# Search among crystals that contain germanium for a chosen effective hole mass

The target is an effective hole mass of 1.939 mₑ, with a tolerance of 0.070 mₑ. The candidates are 11 crystals that contain germanium. The effective hole mass comes from LDA calculations in VASP, one crystal at a time.

Below is the band gap for every candidate. These values were calculated earlier.

```
candidate   structure  band gap (eV)
Si5GeN8            Pm          4.073
SiGe2          Pmn2_1          0.374
GeSeS              P1          1.310
ZnGe2SnO7          C2          2.067
Si7GeC8          P3m1          1.483
CaGeO3           Pnma          2.583
HfSiGeSnO8        P-1          2.323
Si7Ge8Sn        F-43m          0.357
MgZnGe2As4        I-4          0.338
Zn4SiGe3N8         P1          2.459
GeSnC6          P-42m          0.673
```

Earlier results for crystals that contain germanium show that a larger band gap mostly goes with a larger effective hole mass. This guides the choice of candidates.

Si7Ge8Sn is calculated first. It gives 0.145 mₑ.

This is too low. A crystal with a larger band gap is next: CaGeO3, with 2.583 eV. It gives 1.905 mₑ.

The search ends with this crystal, after two runs. Its result is within the tolerance.